For WS2 (single layer), I'm looking for the strain along the line at right angles to a shortest lattice vector under uniaxial stress that gives a band gap of 1.840 eV ± 0.005 eV, using PBEsol in VASP. For this check, the available settings are 0, +0.5, +1 and +2 %, so the answer has to come from one of those.

At +1 % the result is 1.887 eV.

That's too high, and one run doesn't show which way to go, so the next is at +2 %. It gives 1.839 eV.

Close enough to the target of 1.840 eV. Done after two runs.